Using PET-OMAD-S in UPET 0.3.1, we calculate the Young's modulus of 11 crystals that contain hafnium, one at a time, until we find one at 347.9 GPa within 10.0 GPa. Earlier calculations give us a starting point: the formation energy of each candidate, shown in the table below.

| candidate | formation energy (eV/atom) |
|---|---|
| ZrHfPb4 (P-1) | -0.01 |
| HfMoSi (P-62m) | -0.72 |
| ZrHfRe2Si2 (Amm2) | -0.81 |
| HfSnS4 (C2/c) | -0.86 |
| Hf4Ta5VSi6 (P3) | -0.69 |
| Hf4C3N (Pm-3m) | -1.31 |
| HfTi2TaSi4 (Pm) | -0.79 |
| Hf4InAg (C2/m) | -0.15 |
| Zr3Hf3SiC2N3 (Cm) | -1.28 |
| Zr5Hf (P6/mmm) | -0.02 |
| HfTa2Nb2N5 (I4/mmm) | -1.32 |

Among crystals that contain hafnium, a higher formation energy usually goes with a lower Young's modulus, according to earlier results. This helps us decide which candidate to try next.

1. We begin with Hf4InAg, which gives 80.6 GPa.
2. We are too low, which points to a crystal with a lower formation energy. With -1.28 eV/atom, Zr3Hf3SiC2N3 fits, and it gives 297.0 GPa.
3. The value lies below the target, so we turn to HfTa2Nb2N5, whose formation energy of -1.32 eV/atom is lower. It comes out at 348.8 GPa.

With that, this crystal meets the target of 347.9 GPa, and no further candidates need checking.